### The volume per atom of TiO (C2/m) as a function of the biaxial strain in the (001) plane

This search aims to find the biaxial strain in the (001) plane at which TiO (C2/m) attains a volume per atom of 10.47 Å³, to within 0.02 Å³, using PBE calculations in Quantum ESPRESSO 7.5. Runs were possible at -3, -2, -1 and 0 % and at no other settings, which limits the question to these points.

A first calculation at -2 % gives 10.59 Å³. The value so far was too high. Because stretching a crystal usually gives it more volume, the next run used -3 %, which gave 10.46 Å³. This lies within the tolerance, so the search ends here.